**Finding a target density among crystals that contain palladium**

We are looking for a crystal among 10 crystals that contain palladium whose density is 10.4 g/cm³, give or take 0.2 g/cm³. Each candidate is calculated separately with MACE-MPA-0 in MACE.

Each candidate comes with a known mean atomic mass, listed below.

| candidate | structure | mean atomic mass (u) |
|---|---|---|
| Fe3Pd | Cu3Au type | 68.49 |
| CoPd | CsCl type | 82.68 |
| PdIrRu2Si2 | P-6m2 | 92.83 |
| Cd2Ag4AuPd | R-3m | 119.96 |
| Ti2MnAl2FePd2 | P-4m2 | 59.17 |
| Ni3Pd4 | R-3m | 85.97 |
| BaPd4O8 | R-3m | 53.15 |
| BaPdF4 | I4/mcm | 53.29 |
| CdPdO2 | P4/mmm | 62.71 |
| Co3Ni2Pd2 | R3m | 72.43 |

Within crystals that contain palladium, earlier results link the two properties. Crystals with a higher mean atomic mass mostly have a higher density, and we pick the next candidate with this in mind. The first candidate is Co3Ni2Pd2, and its density comes out as 9.7 g/cm³. Since the result is too low, the next candidate should have a higher mean atomic mass. We take CoPd (82.68 u) and get 10.0 g/cm³. A linear estimate from the last two results points to a mean atomic mass of roughly 96.35 u. The closest candidate left is PdIrRu2Si2, at 92.83 u, which gives 11.4 g/cm³. From a straight line through the last two results, the target should sit at a mean atomic mass of about 85.58 u. Ni3Pd4, with 85.97 u, is the nearest remaining candidate and gives 10.4 g/cm³. This is the crystal we were looking for, so the search stops here.